## A wanted band gap among crystals that contain tin

The aim is to find, among 11 crystals that contain tin, one with a band gap of 2.664 eV, to within 0.200 eV. Candidates are calculated one after another with r2SCAN, using the unnamed plane-wave code. Below, the candidates are listed with their known mean atomic masses.

| candidate | structure | mean atomic mass (u) |
|---|---|---|
| CuAg6Pd5Sn4 | Fmm2 | 107.36 |
| PdSn2 | fluorite | 114.61 |
| SnPb3 | I-42d | 185.08 |
| SrSnO3 | I4/mcm | 50.87 |
| Ba2ZrSnO6 | Fm-3m | 58.06 |
| Li2SnF6 | P321 | 27.40 |
| Zn2Sn2SbP3 | C2 | 72.86 |
| ZnAg2SnS4 | I-42m | 66.01 |
| Cu3Ag3Sn2 | P2_1/m | 93.96 |
| ZnSnN2 | I-42d | 53.03 |
| Ag3Pd3Sn2 | Pmm2 | 110.04 |

For crystals that contain tin, earlier results suggest that mean atomic mass and band gap move in opposite directions: a higher mean atomic mass usually means a smaller band gap. This is how the candidates are chosen.

For Cu3Ag3Sn2, the first candidate, the result is 0.000 eV. The result is too low. We move to a crystal with a lower mean atomic mass, SrSnO3 (50.87 u), which gives 2.552 eV. This crystal is the one that was looked for, so the search stops here.